We run UPET with PET-OMat-S at several values of the share of Ge replaced by Si until the lattice parameter a of Ge2Pb (P-6m2) lies within 0.0060 Å of 4.2767 Å. We restrict the calculations to the settings 0, 12.5, 62.5, 75 and 100 %, since the setup admits no others.

Starting at 12.5 %, we find 4.3618 Å. The result exceeds the target. We test 75 % to learn which way the value moves and get 4.2644 Å.

A straight line through the last two runs reaches the target at about 67 %. The nearest available setting is 62.5 %, and it gives 4.2797 Å. With this result inside the tolerance around the target of 4.2767 Å, the search concludes after three runs.